## A target Debye temperature among crystals that contain tellurium

One at a time, 11 crystals that contain tellurium are calculated with PET-MAD-S 1.6 in UPET until one has a Debye temperature of 135.3 K, within 8.0 K. Known in advance for every candidate is its mean atomic mass, given here.

| candidate | mean atomic mass (u) |
|---|---|
| Ge2Pb2TeSe3 (Cm) | 115.5 |
| MoTeSe (Pmn2_1) | 100.8 |
| Ge7Te6Se (R3) | 96.6 |
| Zr4Te3SeS4 (R3m) | 79.6 |
| GaAgTe2 (I-42d) | 108.2 |
| Pb4TeSe3 (R3m) | 149.2 |
| AlGaTeS2 (P4_3) | 57.7 |
| InCuTe2 (C2/m) | 108.4 |
| CdSnTeS (P4/mmm) | 97.7 |
| Mg5TeS4 (I-4m2) | 37.7 |
| Tl2BiSbTe4 (C2/m) | 156.2 |

Earlier results for crystals that contain tellurium show that those with a higher mean atomic mass mostly have a lower Debye temperature. This guides the choice here, though the rule is drawn from crystals that contain tellurium only.

For InCuTe2, the first candidate, the Debye temperature is 183.6 K.

Since the value is too high, Ge2Pb2TeSe3 is chosen for its higher mean atomic mass of 115.5 u. Its result is 133.3 K.

This crystal is the one sought. The search is complete after two runs.